Calculations with PBEsol in GPAW 26.7.0 are used to determine the pressure at which ZnReS4 (P2/m) attains a lattice parameter c of 5.752 Å, to within 0.007 Å. It should be kept in mind that the available settings are restricted to 0, 3, 6, 9 and 12 GPa, and no calculation can be performed between or beyond them.

A first calculation at 12 GPa yields 5.619 Å. It is known that pressure usually shortens the lattice parameters. With the current value too low, this fixes the side on which the search must continue, and the run with 6 GPa returned 5.682 Å. The last two runs, joined by a straight line, suggest that the target is reached at about -0.7 GPa. We therefore take 0 GPa, the nearest setting, and obtain 5.754 Å. This lies within the tolerance, and the search ends here.